Among 11 iodine-doped crystals that contain sulfur, which one has a substitution energy of 0.871 eV, within 0.060 eV? PBE+D3(BJ) calculations in the unnamed plane-wave code are run for one candidate at a time.

From earlier calculations, the candidates have the following values of distance to the site's neighbours.

| candidate | crystal structure | defect | mean distance to neighbours (Å) |
|---|---|---|---|
| Hf2Se3S | P3m1 | I-doped, cell of 24 atoms | 2.940 |
| Nb2W2Se3S5 | P3m1 | I-doped, cell of 36 atoms | 2.789 |
| NbWSe2S2 | P-6m2 | I-doped, cell of 24 atoms | 2.765 |
| Zr2TeSe2S | P3m1 | I-doped, cell of 48 atoms | 2.957 |
| Hf2Te2SeS | Cm | I-doped, cell of 24 atoms | 2.936 |
| Bi3Te2S | P-3m1 | I-doped, cell of 36 atoms | 3.213 |
| Pd2Te2SeS | P3m1 | I-doped, cell of 36 atoms | 2.726 |
| ZrTiSe2S2 | P3m1 | I-doped, cell of 36 atoms | 2.953 |
| ZrSeS | P3m1 | I-doped, cell of 27 atoms | 2.965 |
| Mo3TeSeS4 | Cm | I-doped, cell of 45 atoms | 2.703 |
| SnSeS | P2/m | I-doped, cell of 24 atoms | 3.039 |

For iodine-doped crystals that contain sulfur, earlier results indicate that the substitution energy is mostly lower where the distance to the site's neighbours is larger. The search uses this to decide which candidate to try.

1. Run 1 is I-doped NbWSe2S2. Its substitution energy comes out as 1.460 eV.
2. Too high, so the search moves to a larger distance to the site's neighbours. I-doped Hf2Te2SeS has 2.936 Å and gives 0.865 eV.

This is the one that was looked for, with the target of 0.871 eV met.